**Worked example: the pressure at which GaN (wurtzite) reaches a given change in volume per atom**

We wish to know the pressure at which the change in volume per atom of GaN (wurtzite) comes to −4.2 %, give or take 0.2 %. Calculations with Tersoff, carried out in LAMMPS 22 Jul 2025, will settle the question. Runs are available at 2.5, 5, 7.5 and 10 GPa only, so the answer must be sought among these settings.

The first run, at 2.5 GPa, gives −1.2 %. The opening run, at an extreme setting, gave too high a value. That leaves settings on a single side. Next is 7.5 GPa, with a result of −3.3 %. A linear estimate from the last two runs puts the target at roughly 9.6 GPa. The nearest setting we can use is 10 GPa, and there the result is −4.3 %. The value is now close enough to −4.2 %, and no further runs are needed.